We screen 14 films with (11-20) faces that contain selenium for an ionisation energy of 4.724 eV, allowing 0.050 eV, with sequential PBEsol calculations in VASP. The following table collects the band gap of each candidate as obtained in earlier calculations.

```
candidate          crystal structure    film  band gap (eV)
Mg3TeSeS(11-20)                 P3m1   6.4 Å          2.336
AlInSe3(11-20)                   R3c  10.0 Å          0.849
RbGdSe2(11-20)                  R-3m   4.2 Å          1.828
MgZn3Se2S2(11-20)               P3m1   9.8 Å          2.244
GeSe(11-20)                      R3m  15.7 Å          0.477
ZnCdHgSe3(11-20)                P3m1   8.4 Å          1.145
Pb5Te3Se2(11-20)                R-3m   4.5 Å          1.182
Hg2TeSe(11-20)                  P3m1  11.2 Å          0.491
SnPb4Se5(11-20)                 R-3m   4.3 Å          1.321
Pb5Se2S3(11-20)                 R-3m   8.5 Å          1.151
Zn2Cd2SeS3(11-20)                R3m   6.0 Å          1.881
Sn2PbTe2Se(11-20)               P3m1   6.6 Å          0.338
SnPb4Te4Se(11-20)                R3m   6.8 Å          0.431
ZnHgTeSe(11-20)                  R3m   8.6 Å          0.927
```

In earlier results for films with (11-20) faces that contain selenium, crystals with a larger band gap mostly show a higher ionisation energy. The search relies on this trend.

1. Our first calculation, for ZnCdHgSe3(11-20), gives 5.588 eV.
2. A smaller band gap should lower the result, so we calculate Sn2PbTe2Se(11-20), with 0.338 eV, and find 4.442 eV.
3. A straight line through the last two results puts the target at a band gap of about 0.537 eV. Of the remaining candidates, Hg2TeSe(11-20) comes closest (0.491 eV) and gives 5.125 eV.
4. From a straight line through the two most recent results, the target corresponds to a band gap of about 0.401 eV. The closest remaining crystal is SnPb4Te4Se(11-20) (0.431 eV), with a result of 4.529 eV.
5. To bring the value up, we move to GeSe(11-20), which has a larger band gap (0.477 eV). Its result is 4.763 eV.

The crystal thus meets the target of 4.724 eV, and no further candidate is needed.